This record addresses the following question: at which biaxial strain in the (100) plane does the volume per atom of SiGeO4 (P2_12_12) reach 9.15 Å³, within 0.02 Å³? The answer is determined by calculations with rigid-ion Morse in LAMMPS 22 Jul 2025. Calculations are available only at the following settings: -1.2, 0, +1.2 and +2.4 %.

The search begins at 0 %, where the result is 8.86 Å³. As stretching a crystal usually gives it more volume, and the value obtained so far was too low, the search continued with +2.4 %. The result was 9.15 Å³. The result is close enough to 9.15 Å³, so no further runs are needed. The search took two runs.